Which pressure gives RuO4 (C2/c) a band gap of 2.25 eV, within 0.02 eV? Runs with SCAN in VASP 6.6.1 are used to find it. Geometries were taken from an r2SCAN+D3(BJ) relaxation done beforehand. Runs are available only at 0, 1.5, 3 and 6 GPa.

At 1.5 GPa, the first run gives 2.44 eV.

This lies above the target. A single run cannot show the trend, so the next run is at 3 GPa. The result is 2.36 eV.

A linear estimate from the last two runs puts the target near 5.1 GPa. The closest setting is 6 GPa, which gives 2.24 eV.

The target of 2.25 eV is reached within the tolerance. The search ends here after three runs.